The question was which of 10 films with (11-20) faces that contain sulfur has an ionisation energy of 5.982 eV, within 0.070 eV. We calculated the ionisation energy for one candidate at a time with PBE in VASP.

Each candidate's mean nearest-neighbour distance had been calculated earlier. These values are given below.

\begin{tabular}{lrrr}
\hline
candidate & crystal structure & film & mean nearest-neighbour distance (Å) \\
\hline
KScTeS(11-20) & R3m & 8.1 Å & 2.72 \\
GeSnTeS(11-20) & R3m & 4.2 Å & 2.60 \\
MgZn3SeS3(11-20) & R3m & 5.9 Å & 2.33 \\
Hg3TeSeS(11-20) & P3m1 & 8.9 Å & 2.61 \\
SrCaTeS(11-20) & R3m & 6.6 Å & 2.91 \\
Zn3TeSeS(11-20) & P3m1 & 4.1 Å & 2.37 \\
Pb2SeS(11-20) & P3m1 & 10.1 Å & 2.79 \\
Zn2SeS(11-20) & P3m1 & 3.9 Å & 2.30 \\
MgZn3Te2S2(11-20) & P3m1 & 6.3 Å & 2.44 \\
Y2Al2SO5(11-20) & – & 11 Å, S at the surface & 1.99 \\
\hline
\end{tabular}

For films with (11-20) faces that contain sulfur, earlier results indicated that the ionisation energy is mostly lower where the mean nearest-neighbour distance is larger. The choice was guided by this.

The first candidate was KScTeS(11-20), and its ionisation energy came out as 4.433 eV. Since the result was too low, we chose Zn2SeS(11-20), with a smaller mean nearest-neighbour distance (2.30 Å). Its result was 6.154 eV. Following a straight line through the last two points, we aimed for a mean nearest-neighbour distance of about 2.34 Å. The nearest remaining crystal, MgZn3SeS3(11-20) at 2.33 Å, gave 6.026 eV. It was within the tolerance, so this crystal was the one sought and the search stopped.